The task is to find the pressure at which CsCaF3 (cubic perovskite) has a minimum direct gap of 7.325 eV, to within 0.030 eV, using calculations with WC in Quantum ESPRESSO. The set of possible settings is fixed: runs can be made at 0, 2, 4 and 6 GPa, but not at any other value.

The first calculation, at 0 GPa, yields 7.122 eV.

Run one took an extreme setting and fell short. Settings on one side are all that is left. Trying 2 GPa gives 7.323 eV.

The result is within the accepted tolerance, so we can stop.